The goal is the pressure at which NbC (rock salt) has a lattice parameter a of 4.4438 Å, to within 0.0010 Å. Runs use PBEsol in the unnamed code. Settings available for runs: 0, 1.5, 3 and 6 GPa. Intermediate values are not covered.

The first run, at 3 GPa, gives 4.4364 Å. The value so far is too low. Since pressure usually shortens the lattice parameters, the next setting is 0 GPa, which gives 4.4500 Å. A straight line through the two latest runs hits the target near 1.4 GPa, so the next run is at 1.5 GPa. It gives 4.4431 Å. This meets the target of 4.4438 Å within tolerance, and the search ends after three runs in total.